Using rev-vdW-DF2 in VASP, we determined the biaxial strain in the (0001) plane required for the density of PtSnS4 (P3m1) to equal 5.963 g/cm³ within 0.008 g/cm³. Runs are available at -3, -2, -1 and 0 % and at no other settings.

The search started at 0 %, where the value obtained was 5.798 g/cm³. The value obtained so far was too low. Since stretching a crystal usually lowers its density, the next run used −2 %, which gave 5.906 g/cm³.

The last two results, joined by a straight line, point to about −3.1 %. A calculation at the nearest available setting, −3 %, gave 5.963 g/cm³. The result is within the tolerance, and no further runs were needed. In total the search took three runs.